Setting strain along [001] under uniaxial stress to obtain a target band gap for SrSe (rock salt)

Runs with PBE+D3(BJ) in CP2K were made to find the strain along [001] under uniaxial stress at which SrSe (rock salt) had a band gap of 2.082 eV, within 0.009 eV. The set of settings at which runs could be made was restricted to -2.4, -1.2, 0, +1.2 and +2.4 %.

The search began at 0 %, which gave 2.103 eV.

As the value exceeded the target and one run could not show the direction, a second run was made at -1.2 %. It returned 2.057 eV.

The workflow stopped without success. Neither -1.2 % nor 0 %, adjacent among the available settings, gave a result within the tolerance, although the target of 2.082 eV lay between them. 0 % was the closer, giving 2.103 eV. A linear estimate put the matching setting at about -0.5 %.